Calculations with r2SCAN in GPAW were used to establish the pressure at which Li3Sb (Fm-3m) attained a volume per atom of 16.3 Å³, with a tolerance of 0.1 Å³. The grid of settings comprised 0, 1.5, 3 and 4.5 GPa only.

The initial setting was 1.5 GPa, giving 16.9 Å³. Because pressure lowers the volume per atom, and the result up to that point was too high, 4.5 GPa was chosen next. It gave 15.8 Å³. A linear estimate from the last two runs placed the target near 3.1 GPa, so the next run was made at 3 GPa, the closest available setting. It gave 16.3 Å³. The value was within the tolerance, and the search was complete after three runs.

All runs described above are listed in the table below in the order in which they were performed.

| pressure (GPa) | volume per atom (Å³) |
|---|---|
| 1.5 | 16.9 |
| 4.5 | 15.8 |
| 3 | 16.3 |